Finding the biaxial strain in the (001) plane that gives SiGe5Sn2 (I-42m) a set strain normal to the plane

At which biaxial strain in the (001) plane does the strain normal to the plane of SiGe5Sn2 (I-42m) come to 1.14 %, within 0.10 %? We find out with LDA in CP2K 2026.2. Our data set gives results at -2, -1, +1 and +2 % only.

We start at +2 %. The result is -1.57 %. Physics points the way here: a crystal that is stretched in a plane usually gets thinner across it. With the value too low, we pick +1 %. The result is -0.77 %. We draw a straight line through the last two results. It hits the target near -1.4 %. We run at -1 %, the closest setting, and get 0.71 %. Fit a straight line to the last two points. It predicts the target at about -1.6 %. At -2 %, the nearest setting, we obtain 1.44 %. The search ends without a match. Results for -2 % and -1 % bracket the target of 1.14 %, but both miss the tolerance. We report -2 % as the closest, at 1.44 %. Linear interpolation puts the target near -1.6 %.